# The transverse strain of Ba2TiSnO6 (Pmm2) as a function of strain along [001] under uniaxial stress

At which strain along [001] under uniaxial stress the transverse strain of Ba2TiSnO6 (Pmm2) reaches −0.362 %, within 0.040 %, is determined below by a series of PET-OMAD-S calculations in UPET 0.3.1. The available runs are restricted to the settings -1.6, -0.8, +0.8 and +1.6 %.

The initial run is made at −0.8 % and gives 0.183 %. It is known that a crystal that is stretched in one direction usually shrinks across it. With the present value too high, the appropriate next setting is +1.6 %, and it gives −0.343 %. The result agrees with the target of −0.362 % within the tolerance, so no further run is needed.